Searching crystals that contain lithium for a target minimum direct gap

This record follows a search through 9 crystals that contain lithium for a minimum direct gap of 1.7 eV, within 0.1 eV. Each candidate is calculated in turn with HSE06, using VASP 6.6.1. The structures used here are not relaxed with the same method. They were relaxed earlier with r2SCAN.

Before the search, we already know the mean atomic mass of each candidate, as listed below.

```
candidate   structure  mean atomic mass (u)
NaLi2LaP2       P-3m1                 39.62
LiLaNb2O7       I-4m2                 40.33
LiZnSb         P6_3mc                 64.69
Li3SbS3           R-3                 34.11
Li4Nb4SO7          Cm                 33.96
LiTa2AgS6          R3                 66.91
LiTa2AgSe6         R3                 95.05
LiTa2AgO6          R3                 57.27
Li2ZnSiS4      Pmn2_1                 29.45
```

We rely on a trend seen in earlier results for crystals that contain lithium. Those with a higher mean atomic mass mostly have a smaller minimum direct gap.

1. The search begins with LiLaNb2O7, and the result is 3.3 eV.
2. Since the result exceeds the target, the next choice is LiTa2AgS6, whose mean atomic mass of 66.91 u is higher. It yields 1.7 eV.

This is the crystal we were looking for, and the search ends here.